## Identification of a crystal with a target maximum zone-centre phonon frequency without LO shift among crystals of space group P4mm

The question to be answered is which of 13 crystals of space group P4mm has a maximum zone-centre phonon frequency without LO shift of 764.89 cm⁻¹, within 30.00 cm⁻¹. The maximum zone-centre phonon frequency without LO shift is calculated for one candidate at a time with PET-OMAD-S in UPET. Earlier calculations provide the mean nearest-neighbour distance for every candidate, as given in the following table.

| candidate | mean nearest-neighbour distance (Å) |
|---|---|
| Ga3Cu3Sn2 | 2.693 |
| Al7Cu3Ir2Ru2 | 2.545 |
| Ca6As2Br3Cl3 | 2.846 |
| MoTeO6 | 1.862 |
| Cu4SbAs | 2.504 |
| SrHg2AsP | 2.738 |
| WMoO6 | 1.816 |
| La2Al6AgAu | 2.679 |
| ScAl2InN4 | 2.013 |
| Cu3Ag3Sn2 | 2.725 |
| Hf3SiCN3 | 2.148 |
| Li2Cu2TeSe | 2.595 |
| SrMg2AsP | 2.632 |

Among crystals of space group P4mm, a larger mean nearest-neighbour distance has mostly been found to go with a lower maximum zone-centre phonon frequency without LO shift. The choice of candidates is guided accordingly.

1. Ga3Cu3Sn2 is calculated first. The result is 156.05 cm⁻¹.
2. A value below the target calls for a crystal with a smaller mean nearest-neighbour distance. The choice falls on MoTeO6 (1.862 Å), which yields 918.91 cm⁻¹.
3. From a linear estimate based on the last two results, the target should be met at a mean nearest-neighbour distance near 2.030 Å. The closest candidate left is ScAl2InN4, with 2.013 Å, for which 761.77 cm⁻¹ is obtained.

Since the target of 764.89 cm⁻¹ is met within the tolerance, this crystal is taken as the answer.